We look for a crystal with a substitution energy of 4.29 eV within 0.20 eV among 10 point defects in crystals that contain oxygen. Each candidate gets its own PBE calculation in Quantum ESPRESSO.

Earlier calculations give the change in volume per atom of each candidate, as the following table lists.

```
candidate  crystal structure                      defect  change in volume (%)
Ba2TiNbO6             P4/mmm  La-doped, cell of 30 atoms                -0.636
Ba2HfTaO6             P4/mmm  Cl-doped, cell of 30 atoms                 3.765
Si3GeO8                 Cmmm  Ga-doped, cell of 24 atoms                 3.868
AlGa2InO6                 R3  Si-doped, cell of 40 atoms                 0.203
TiGeO4               P-42_1m  Nb-doped, cell of 24 atoms                 1.993
ZrO2                  P2_1/c  Cl-doped, cell of 24 atoms                 3.836
Re2MoO9                 Cmmm   N-doped, cell of 24 atoms                 0.573
GaInBi2O6                 R3  Cd-doped, cell of 30 atoms                -2.053
SiPbO3      cubic perovskite   N-doped, cell of 40 atoms                 0.005
Zn3Cd2O5                 R3m  Al-doped, cell of 30 atoms                -0.782
```

To choose candidates, we use a trend from earlier results: among point defects in crystals that contain oxygen, a larger change in volume per atom mostly comes with a higher substitution energy. We start with Si-doped AlGa2InO6, which gives -0.69 eV. Since the value is too low, we choose Ga-doped Si3GeO8, with a larger change in volume per atom of 3.868 %, and obtain 4.31 eV. This meets the target 4.29 eV, so this crystal is the one we look for. The search ends after two runs.